The minimum direct gap of ZrTiO4 (I-4m2) depends on the biaxial strain in the (001) plane. Using LDA in the unnamed plane-wave code, we search for the setting that brings it to 2.598 eV, within 0.010 eV. Runs are available at -1, 0, +1 and +2 % and at no other settings.

At 0 %, the calculation yields 2.554 eV. This lies below the target. A second run at +2 % is needed to establish the direction, and it gives 2.460 eV.

According to a straight line through the last two points, the target lies at roughly -0.9 %. At -1 %, the nearest available setting, the value is 2.626 eV. The settings -1 % and 0 % are neighbours, and the target of 2.598 eV lies between their results, but neither result is within the tolerance. The closer of the two is -1 %, with 2.626 eV. A straight line between the two results reaches the target at about -0.6 %.